### Finding the biaxial strain in the (001) plane that gives ZrCu (Cm) a chosen in-plane stress

At which biaxial strain in the (001) plane does the in-plane stress of ZrCu (Cm) reach 1.3 GPa, within 0.1 GPa? Calculations with PET-OMAD-S in UPET answer this. The choice is limited to -1, -0.5, +0.5 and +1 %, since runs are possible only there.

At −0.5 %, the first run gives −0.7 GPa. So far the result is too low, and more stretching needs more tensile stress. The search therefore continues with +0.5 %, giving 0.7 GPa. A linear estimate from the last two runs puts the target near +0.93 %. The closest available setting is +1 %, which gives 1.3 GPa. The result is within the tolerance, and no further run is needed.